# Search over biaxial strain in the (0001) plane for a chosen minimum direct gap of ScGaBi2O6 (R-3)

This search looks for the biaxial strain in the (0001) plane at which the minimum direct gap of ScGaBi2O6 (R-3) equals 2.57 eV within 0.01 eV. Each run is a PBEsol calculation in VASP. The workflow only runs at a fixed set of settings, so I can choose among -3, -2, -1 and 0 % and no other values.

The run at 0 % comes first and gives 2.73 eV. Because the first run, at the end of the range, gave a value that was too high, I could only move in one direction. I chose -2 % and obtained 2.63 eV. Drawing a straight line through the last two points, I expect the target at about -3.2 %. The run at -3 %, the nearest setting, gives 2.57 eV. With that, the target is met and no further runs are needed.